ZnSe (wurtzite): the pressure needed for a target lattice parameter c

Target: a lattice parameter c of 6.484 Å, within 0.003 Å, for ZnSe (wurtzite). Setting varied: pressure. Method: PBEsol in VASP. No setting other than 0, 0.5, 1 and 2 GPa can be run.

Starting at 0 GPa, the value is 6.540 Å. The current value is too high, and pressure usually shortens the lattice parameters. This points to 1 GPa as the next setting. It gives 6.510 Å. A straight line through the two latest results meets the target near 1.87 GPa, so the next run uses 2 GPa and gives 6.482 Å. This matches the target within the tolerance. The search ends here, after three runs.